Setting the maximum zone-centre vibration frequency of ZrCl2 (single layer) by means of share of Cl replaced by F

At which share of Cl replaced by F does the maximum zone-centre vibration frequency of ZrCl2 (single layer) come to 514.1 cm⁻¹, within 8.0 cm⁻¹? The search answers this with PBEsol calculations in VASP 6.6.1. Calculations are available only at 0, 33.3, 66.7, 83.3 and 100 %.

At 66.7 %, the first run gives 462.9 cm⁻¹. The value so far is below the target. The direction of change is not yet known. A second run at 0 % gives 354.8 cm⁻¹. A linear estimate from the last two runs puts the target near 98 %. The closest setting that can be used is 100 %. The run there gives 519.3 cm⁻¹. This is within the tolerance. The search ends here.